To locate the biaxial strain in the (100) plane that brings the in-plane stress of LiAgBrCl (P4/mmm) to 1.33 GPa (tolerance 0.10 GPa), we carried out a series of PBE+D3 calculations with CP2K. Calculations are available only at the following settings: -2.4, -1.2, +1.2 and +2.4 %.

The search started at -1.2 % with a result of -0.72 GPa. It is known that more stretching needs more tensile stress. As the value so far was too low, the search moved to +1.2 %, where the result was 0.69 GPa. A straight line through the last two runs reaches the target at about +2.3 %. The nearest available setting, +2.4 %, gives 1.34 GPa. The result is within the tolerance, so no further runs were required.

The complete set of runs is given in the following table, ordered as they were performed.

```
strain (%)  in-plane stress (GPa)
-1.2                        -0.72
1.2                          0.69
2.4                          1.34
```